# Screening films with (001) faces for a given ionisation energy

The aim is to find, among 14 films with (001) faces, a crystal with an ionisation energy of 4.45 eV, to within 0.20 eV. Each candidate is calculated in turn with PBE0@PBE in GPAW. The crystal structures were relaxed beforehand with PBE.

For each candidate, the band gap is already known from earlier calculations:

```
candidate     crystal structure                    film  band gap (eV)
AgCl(001)             rock salt                  11.2 Å            3.4
HfGeO4(001)              I4_1/a                   7.9 Å            6.1
ZrGeO4(001)              I4_1/a                  10.7 Å            6.3
CdSe2(001)                 Pa-3                  10.1 Å            2.0
SiGeO4(001)                P2_1                   7.1 Å            5.4
PbSe(001)             rock salt                  12.4 Å            2.0
TlBr(001)             rock salt                  16.9 Å            4.0
KNaTe(001)                 Pnma                   9.4 Å            3.2
NaLuO2(001)            I4_1/amd                   7.5 Å            5.1
Na3PSe4(001)            P-42_1c                  11.2 Å            3.2
SnS2(001)                 Fd-3m                   7.9 Å            2.6
ZrO2(001)                P2_1/c                   8.0 Å            6.6
SiO2(001)              P4_12_12                   7.1 Å            6.2
GeO2(001)                     –  11 Å, O at the surface            4.6
```

Guide for the choice: in earlier results for films with (001) faces, crystals with a larger band gap have mostly had a higher ionisation energy.

Starting with ZrO2(001), I obtain 8.75 eV. Too high. I pick KNaTe(001), with a smaller band gap of 3.2 eV, and get 4.41 eV. That puts it within the tolerance of the target, so this is the crystal sought, found after two runs.